To find the thickness of a hydrogen-capped film with (100) faces at which the minimum direct gap of Si3Ge (Fmm2) is 1.01 eV, within 0.05 eV, I ran a series of calculations with PBEsol in Quantum ESPRESSO. The settings open to us are 5.8, 7.8, 9.7 and 11.7 Å, and no other values can be run.

At 11.7 Å, the first calculation came out at 0.86 eV.
Because the run at the end of the range already gave too low a value, the remaining candidates all lay on one side of it. Of those, 9.7 Å was next, and it gave 1.02 eV.
This run, at 9.7 Å, gave 1.02 eV, which is close enough to 1.01 eV, and so two runs were enough.